To determine at which pressure the mean nearest-neighbour distance of GeSe (rock salt) comes to 2.785 Å (within 0.001 Å), we performed a series of TPSS calculations with VASP. Runs can be carried out only at 0, 0.5, 1 and 2 GPa, with no intermediate settings.

The first run, at 1 GPa, gives 2.779 Å. With the current value too low, the choice of the next setting follows from the fact that pressure usually brings the atoms closer together. Accordingly, 0 GPa is calculated next and yields 2.792 Å. The linear estimate based on the last two runs is about 0.54 GPa, and the closest setting that can be used, 0.5 GPa, gives 2.785 Å. The run at 0.5 GPa gives 2.785 Å and thus meets the target, which completes the search after three runs.